Find one of 11 crystals that contain aluminium whose band gap is 1.430 eV, within 0.070 eV. You compute the candidates one after another using PBE+D3(BJ) in Quantum ESPRESSO 7.5. The structures come from an earlier relaxation with PBE, not with the method used here. The table gives the mean atomic mass, already known, for every candidate.

| candidate | structure | mean atomic mass (u) |
|---|---|---|
| Al3As2P | P3m1 | 43.63 |
| Al3AsP2 | Cm | 36.30 |
| AlCuTe2 | I-42d | 86.43 |
| LiAlS2 | R3m | 24.51 |
| Al5Hg | P2/m | 55.92 |
| Al4Sb3As3P4 | R3m | 58.70 |
| AlInAs2 | P-4m2 | 72.91 |
| AlP | zinc blende | 28.98 |
| AlIn | P4/mmm | 70.90 |
| Al2O3 | R-3c | 20.39 |
| GaAlP2 | R3m | 39.66 |

The choice follows a trend from earlier results for crystals that contain aluminium. Where the mean atomic mass is higher, the band gap is mostly smaller.

The search begins with Al4Sb3As3P4. The calculation yields a band gap of 0.000 eV. Since the value falls short of the target, GaAlP2 comes next, with a lower mean atomic mass of 39.66 u. It gives 1.620 eV. A straight line through the last two results puts the target at a mean atomic mass of about 41.89 u. Of the candidates left, Al3As2P comes nearest with 43.63 u, and it gives 1.416 eV. That matches the target of 1.430 eV, and the search ends after three runs.